We searched for the biaxial strain in the (11-20) plane at which Zn6Cd2Se3S5 (P3m1) had a mean nearest-neighbour distance of 2.416 Å, allowing a deviation of 0.001 Å. All runs used MACE-MPA-0 in MACE 0.3.16. We could only run calculations at 0, +0.5, +1 and +1.5 %, so we limited the search to these settings.

The first run, at +0.5 %, gave 2.421 Å. We were too high at this stage. Since stretching a crystal usually moves its atoms apart, we moved to 0 %, on the side that should correct this. That run gave 2.416 Å. That result fell within the tolerance of the target, and we ended the search after two runs.